For YIn2BiO6 (P-3m1), the biaxial strain in the (0001) plane is sought at which the density equals 6.62 g/cm³ to within 0.01 g/cm³. The runs use SevenNet-l3i5 in SevenNet. Calculations can be done at 0, +1.5, +3 and +4.5 % and at no other setting.

The first run, at 0 %, gives 6.83 g/cm³. It is known that stretching a crystal usually lowers its density. With the current value too high, the search continues at +1.5 %, which yields 6.75 g/cm³.

The last two runs, joined by a straight line, point to about +3.9 %. At +4.5 %, the nearest setting available, the result is 6.62 g/cm³. With 6.62 g/cm³ at +4.5 %, the target of 6.62 g/cm³ is met after three runs.